The aim is to find, among 11 crystals that contain oxygen, one with a density of 5.766 g/cm³ within 0.300 g/cm³. Candidates are calculated one after the other with PBE+D3(BJ) in CP2K. The following table lists the mean atomic mass of each candidate, which is already available.

```
candidate	mean atomic mass (u)
HgBiO2 (C2/m)	110
LaLuO3 (P3m1)	72
MgZnO2 (R3m)	30
Zn3Pb2P2O2 (I4/mmm)	78
Mg2SO (P4/mmm)	24
InAuO2 (P4mm)	86
AlGaCu2O4 (P-3m1)	36
Bi2SO2 (I4/mmm)	96
Ca3SiO (Imma)	33
SnPbSeO2 (I4mm)	87
LiSiNO (Pca2_1)	16
```

Earlier results for crystals that contain oxygen show that those with a higher mean atomic mass mostly have a higher density. This trend guides the choice of candidates. For the first candidate, Zn3Pb2P2O2, the density comes out as 7.784 g/cm³. The value is too high, so we turn to LaLuO3, whose mean atomic mass is lower at 72 u. Its result is 8.216 g/cm³. LaLuO3 does not follow the expected trend: its result moved away from the target. Other factors besides the mean atomic mass matter, and further candidates are calculated. Being above the target, this calls for a lower mean atomic mass. AlGaCu2O4, at 36 u, gives 5.612 g/cm³. With a result inside the tolerance, this is the crystal sought, found after three runs.